Our aim is a Debye temperature of 400 K for AlN (wurtzite), within 20 K, by choosing the share of N replaced by As. We find the right setting through r2SCAN calculations done with VASP. Only the following settings can be computed: 0, 16.7, 66.7, 83.3 and 100 %.

Our starting point is 0 %. There the result is 967 K.

Too high at the first, end-of-range setting. That leaves settings on one side only. The next, 66.7 %, gives 501 K.

A linear estimate from the last two runs points to about 81 %. The nearest setting we can use is 83.3 %, and it gives 444 K.

By a linear estimate through the last two runs, the target lies near 96 %. The run at 100 %, the nearest available setting, gives 402 K.

The run at 100 % gives 402 K, close enough to 400 K, and the search ends after four runs.